**On the mean nearest-neighbour distance of crystals that contain silver and the choice of a crystal with a set value**

Which of 11 crystals that contain silver comes to a mean nearest-neighbour distance of 2.24 Å, within 0.02 Å, was determined through successive PBEsol calculations in VASP 6.6.1, one candidate per run. The table below gives the known mean atomic mass of every candidate.

| candidate | structure | mean atomic mass (u) |
|---|---|---|
| AlNiCuAg | F-43m | 64.27 |
| Cu4AgPt | Pm | 92.86 |
| CuAgAu3Sn3 | P3m1 | 139.81 |
| Ni3Ag2Sn2 | Cm | 89.89 |
| Mn3Ni2AgP3 | Amm2 | 53.67 |
| Cs2TiAg2S4 | P4_2/mcm | 73.07 |
| Ni2AgAu | Pmm2 | 105.56 |
| Ag2Au2Pt | P2/m | 160.95 |
| NaAgO | I4/mmm | 48.95 |
| MnAgPtPb | F-43m | 141.27 |
| TiCo2Ag | P4/mmm | 68.40 |

Earlier results for crystals that contain silver show that those with a higher mean atomic mass mostly have a larger mean nearest-neighbour distance, and this trend guided the choice.

The initial candidate, TiCo2Ag, has a calculated mean nearest-neighbour distance of 2.58 Å.

Since the value exceeds the target, the next candidate is NaAgO, whose mean atomic mass is lower at 48.95 u. Its result is 2.14 Å.

From the last two results, a linear estimate points to a mean atomic mass of about 53.37 u. Among the crystals not yet calculated, Mn3Ni2AgP3 lies nearest, at 53.67 u, and gives 2.25 Å.

Its result meets the target of 2.24 Å within the tolerance, which identifies it as the crystal sought.